The pressure is varied until the lattice parameter a of LiAlO2 (R-3m) equals 2.7943 Å to within 0.0030 Å. Each run is a calculation with PBE+D3 in SIESTA. Runs can be carried out at 0, 3, 6 and 12 GPa only.

Starting at 0 GPa, the value obtained is 2.8100 Å. With the value too high, the relation that pressure usually shortens the lattice parameters determines the side on which to continue. The run at 6 GPa returns 2.7805 Å. A linear estimate based on the last two results places the target near 3.2 GPa. The run is made at the closest available setting, 3 GPa, and yields 2.7951 Å. The result matches the target within the tolerance, and the workflow stops after three runs.